This entry records a search for the biaxial strain in the (001) plane at which TiNbVO6 (Cm) has a density of 4.609 g/cm³, to within 0.010 g/cm³. All runs use PBE in VASP. The accessible settings are limited to -3, -1.5, 0, +1.5 and +3 %, and the answer is therefore confined to these values.

The initial run at 0 % returned 4.527 g/cm³. It is known that stretching a crystal usually lowers its density. As the present value is too low, the search moved to -1.5 %, which gave 4.583 g/cm³. The direction was correct but the step too small. Continuing to -3 % gave 4.652 g/cm³. The target of 4.609 g/cm³ is bracketed by the results for -3 % and -1.5 %, which are neighbours among the available settings. Both miss the tolerance, so no setting is accepted. The result for -1.5 % is the closest, at 4.583 g/cm³. By linear interpolation the target would be reached at about -2.1 %.